Calculations with GPAW 26.7.0 at the PBEsol level are employed to determine the thickness of a film with (010) faces at which the mean nearest-neighbour distance of PtGe2 (Pnnm) equals 2.4812 Å within 0.0008 Å. Only the settings 6.2, 9.3, 12.4 and 15.5 Å are accessible to the calculations, which restricts the comparison to these points.

Starting at 12.4 Å, one obtains 2.4789 Å. The result falls short of the target, but one run alone does not reveal which way to move, so a further calculation at 15.5 Å follows and gives 2.4808 Å. Since this meets the target of 2.4812 Å within the tolerance, the search ended here, having required two runs in all.